To find the biaxial strain in the (001) plane that gives BiSb3Te3Se3 (R3m) a mean nearest-neighbour distance of 2.9771 Å (within 0.0010 Å), I ran Quantum ESPRESSO 7.5 with rev-vdW-DF2 at several settings. Keep in mind that the settings are limited to -2.25, -1.5, -0.75 and 0 %.

The first run, at -2.25 %, gave 2.9632 Å. The value is too low. From physics, stretching a crystal usually moves its atoms apart. So the next run uses -1.5 %. The result is 2.9701 Å.

A straight line through the two latest results hits the target near -0.74 %. The nearest setting is -0.75 %, and there the result was 2.9770 Å. This lies within the tolerance of the target. The search took three runs.

For reference, this is the full list of runs in the order they were done.

```
strain (%)	mean nearest-neighbour distance (Å)
-2.25	2.9632
-1.5	2.9701
-0.75	2.9770
```